# Finding the biaxial strain in the (111) plane that gives ZnCu (CsCl type) a target in-plane stress

The target is an in-plane stress of -3.31 GPa for ZnCu (CsCl type), with a tolerance of 0.50 GPa, and the setting to be varied is the biaxial strain in the (111) plane. The calculations are done with WC in GPAW. Runs can be carried out only at -1.5, -0.75, +0.75 and +1.5 %, so the answer has to be found among these settings.

The initial run is made at -0.75 % and gives -2.16 GPa. So far the value is too high. Since more stretching needs more tensile stress, the next setting should lie on the side that corrects this, and -1.5 % was chosen. It gave -4.65 GPa. Since the target of -3.31 GPa falls between the results for -1.5 % and -0.75 %, and these are neighbouring settings, no setting in between is available to try. Neither result is within the tolerance, so the search stops here. The better of the two is -0.75 %, with -2.16 GPa, and interpolating linearly gives about -1.10 % as the point where the target would be met.